# AlIn4As3P2 (Cm): setting formation energy by share of In replaced by Ga

At which share of In replaced by Ga does AlIn4As3P2 (Cm) reach a formation energy of −0.242 eV/atom, within 0.006 eV/atom? Runs with PBEsol in VASP 6.6.1 answer this. The available settings are 0, 25, 50, 75 and 100 %, and no others can be run.

Starting at 25 %: −0.270 eV/atom. The value is below target. To find the direction, a second run at 75 % gives −0.334 eV/atom.

Drawing a line through the last two results gives about 3 %. At 0 % the result is −0.245 eV/atom. Close enough to the target of −0.242 eV/atom. Search finished.